# Target volume per atom for NbVO5 (Cc) and the strain along [001] under uniaxial stress that yields it

For NbVO5 (Cc), the strain along [001] under uniaxial stress is changed until the volume per atom comes to 11.75 Å³, within 0.02 Å³. Method: PBE. Program: VASP. Runs are available only at 0, +1.5, +3 and +4.5 %.

Run 1 at 0 % gives 11.66 Å³. The value is too low, and stretching a crystal usually gives it more volume. So +1.5 % comes next. It gives 11.76 Å³. That is close enough to 11.75 Å³. Search done after two runs.